One of 14 crystals of space group Pmm2 is to be identified whose mean nearest-neighbour distance comes to 2.6061 Å, within 0.0400 Å. The candidates are calculated in turn with MACE-MPA-0 in MACE.

Known values of the mean atomic mass for the candidates are as follows.

| candidate | mean atomic mass (u) |
|---|---|
| HfAg5Sn2 | 119 |
| ZrHfV2Si4 | 60 |
| Al5GaAs6 | 55 |
| HfSi2Ge2Sn3O16 | 41 |
| FeNi2Pd | 70 |
| CaHf2PbO6 | 70 |
| FeRuBi2O6 | 67 |
| Ca2ZrSnO6 | 39 |
| Ti2TaCo8Ni | 67 |
| Mg2CdPb | 92 |
| Al5GaSb6 | 78 |
| Hf2TiMoSi4 | 77 |
| TiNbCN | 42 |
| AlIn3Sb3P | 96 |

For crystals of space group Pmm2, previous calculations indicate that the mean nearest-neighbour distance is mostly larger where the mean atomic mass is higher. The candidates are selected on this basis.

The search begins with Ca2ZrSnO6. Its mean nearest-neighbour distance is 2.0987 Å. This is too low, so a crystal with a higher mean atomic mass is taken next: FeNi2Pd, with a mean atomic mass of 70 u. It gives 2.5479 Å. A linear estimate from the last two results puts the target near a mean atomic mass of 74 u. The closest remaining candidate is Hf2TiMoSi4, with 77 u, which yields 2.5981 Å. Since this crystal matches the target of 2.6061 Å, the search concludes with it.